**Selecting from crystals that contain nickel by mean nearest-neighbour distance**

We look for a crystal with a mean nearest-neighbour distance of 1.8971 Å within 0.0100 Å among 14 crystals that contain nickel. Each candidate gets its own MACE-MPA-0 calculation in MACE 0.3.16. Each candidate comes with a known mean atomic mass, listed below.

| candidate | structure | mean atomic mass (u) |
|---|---|---|
| Fe9Ni2Pt | P4/mmm | 67.9 |
| Ni2CuSn | Pmmm | 74.9 |
| Fe3Ni2 | R-3m | 57.0 |
| CoNi2Ir3Si3 | P3m1 | 93.0 |
| Zr3Al3NiCu2 | P-62m | 60.0 |
| FeNi | I4_1/amd | 57.3 |
| La2CoNiS6 | R-3 | 58.8 |
| LaMn2Ni3 | P6/mmm | 70.8 |
| Ti3Ni3SiGe2 | P-6 | 54.8 |
| CeYNi6B4 | P6/mmm | 52.0 |
| Ni2SiGe | P2_1/m | 54.5 |
| Fe3Co3NiPd2 | P31m | 68.4 |
| LaNi2B2C | I4/mmm | 48.3 |
| Ni3Cu | Cmmm | 59.9 |

To choose candidates, we use a trend from earlier results: among crystals that contain nickel, a higher mean atomic mass mostly comes with a larger mean nearest-neighbour distance.

First we compute CeYNi6B4 and find a mean nearest-neighbour distance of 2.2612 Å. The result exceeds the target. Next comes LaNi2B2C, whose mean atomic mass is lower at 48.3 u, and it yields 1.9025 Å. The result satisfies the target 1.8971 Å, so the search ends here. It takes two runs.